We want to find the pressure at which MgZnO2 (R3m) has an electronic permittivity of 3.82, give or take 0.01. To do so, we run calculations with PBEsol in VASP 6.6.1. Only the following settings can be computed: 0, 2, 4 and 8 GPa.

The search opens at 0 GPa, with a result of 3.87. The first run already used a setting at one end of the available range, and its result came out too high. That leaves only settings on one side to try, so the next run uses 2 GPa. It gives 3.84. A straight line through the last two runs reaches the target at about 3.3 GPa. The nearest available setting is 4 GPa, which gives 3.82. That result lies within the tolerance, and the search ends here, after three runs.